## Finding the biaxial strain in the (001) plane that gives SiC (zinc blende) its wanted transverse speed of sound

The aim is to find the biaxial strain in the (001) plane at which SiC (zinc blende) attains a transverse speed of sound of 7.521 km/s, to within 0.005 km/s. Calculations with PBEsol in Quantum ESPRESSO provide the answer. Runs are available at -3.6, -2.4, -1.2 and 0 % and at no other settings.

Starting at 0 %, we find 7.622 km/s. With the first run at the edge of the range and its value too high, every remaining candidate lies on one side. The search turns to -1.2 % and obtains 7.614 km/s. The last step helps but does not reach the target. Moving on to -2.4 % yields 7.582 km/s. Still short of the target after a step in the right direction, the search proceeds to -3.6 % and finds 7.522 km/s. This is within the tolerance of the target value, so the search ends.